Finding a suitable minimum direct gap among crystals of three elements

This example searches 17 crystals of three elements for a minimum direct gap of 1.38 eV, within 0.20 eV. Using VASP with r2SCANh, we calculate the candidates one by one. The crystal structures were relaxed beforehand with r2SCAN, a different method from the one used for these values. The mean atomic mass is already known for every candidate and is listed in the table below.

<table>
<tr><th>candidate</th><th>mean atomic mass (u)</th></tr>
<tr><td>Rb2TiCl6 (Fm-3m)</td><td>47.9</td></tr>
<tr><td>Al2SeS2 (Imm2)</td><td>39.4</td></tr>
<tr><td>Ti3GeO8 (Pmmm)</td><td>28.7</td></tr>
<tr><td>Ag2SnTe3 (Cmc2_1)</td><td>119.5</td></tr>
<tr><td>VAgO3 (R-3)</td><td>41.4</td></tr>
<tr><td>Al2SbAs (R3m)</td><td>62.7</td></tr>
<tr><td>BeSeO4 (I-4)</td><td>25.3</td></tr>
<tr><td>MgHg3S4 (Pm)</td><td>94.3</td></tr>
<tr><td>GeSn3O8 (Pmmm)</td><td>46.4</td></tr>
<tr><td>LiMgSb (P6_3mc)</td><td>51.0</td></tr>
<tr><td>MgCdTe2 (P-4m2)</td><td>98.0</td></tr>
<tr><td>CaTiO3 (Cmcm)</td><td>27.2</td></tr>
<tr><td>Ga2In3As5 (C2)</td><td>85.9</td></tr>
<tr><td>Li3VO4 (I-42m)</td><td>17.0</td></tr>
<tr><td>MgCo2O4 (Pmmn)</td><td>29.5</td></tr>
<tr><td>TlSbS2 (R-3m)</td><td>97.6</td></tr>
<tr><td>CsCdP (P4/nmm)</td><td>92.1</td></tr>
</table>

In earlier results for crystals of three elements, the mean atomic mass and the minimum direct gap have mostly moved in opposite directions, so that a higher mean atomic mass usually means a smaller minimum direct gap. We follow this pattern when choosing the next candidate.

The first candidate is Al2SeS2, with a minimum direct gap of 2.23 eV.

This is too high, so a crystal with a higher mean atomic mass comes next: LiMgSb, with 51.0 u. It gives 2.42 eV.

The rule of thumb does not hold for LiMgSb, whose result lies further from the target. Clearly more than the mean atomic mass counts here, and we continue. Since the result is above the target, we pick a crystal with a higher mean atomic mass, namely Al2SbAs (62.7 u). It gives 1.31 eV.

Since the result lies within the tolerance of the target, this is the crystal we were searching for.